**Finding a target elastic constant C33 among crystals of space group R-3m**

The runs below search 13 crystals of space group R-3m for one whose elastic constant C33 is 425.5 GPa, allowing 20.0 GPa either way. Each run covers one candidate and uses PET-OMAD-S in UPET 0.3.1.

Earlier calculations give the volume per atom for every candidate, as shown in the following table.

```
candidate  volume per atom (Å³)
MgHfBi2                   26.57
Rb3Lu2P3                  38.79
Li3Al2                    15.93
Cs4HgP2                   42.89
Ti3VC2N2                   9.28
YSc3Sb4                   25.45
Hf4TaC5                   11.94
YScAl2P4                  17.97
MgHfP2                    18.31
MgHgO2                    13.27
Zr5SiN8                   12.49
CoPtO2                    10.07
Nb4CN3                    10.70
```

Within crystals of space group R-3m, previous results show an opposite trend between the two properties: as the volume per atom increases, the elastic constant C33 mostly decreases. The next candidate is chosen with this in mind. For the first candidate, CoPtO2, the calculation gives 654.7 GPa. That is above the target. The next candidate therefore has a larger volume per atom: YSc3Sb4, at 25.45 Å³, which gives 97.6 GPa. Drawing a straight line through the last two points gives a volume per atom of roughly 16.40 Å³ for the target, and the nearest remaining candidate, Li3Al2 (15.93 Å³), yields 83.6 GPa. Against the rule of thumb, the result moved away from the target with Li3Al2. The volume per atom does not account for everything, so the search goes on. To bring the result up, the search picks a crystal with a smaller volume per atom: Nb4CN3 (10.70 Å³). It gives 437.9 GPa. With this result the search is complete. It took four runs in total.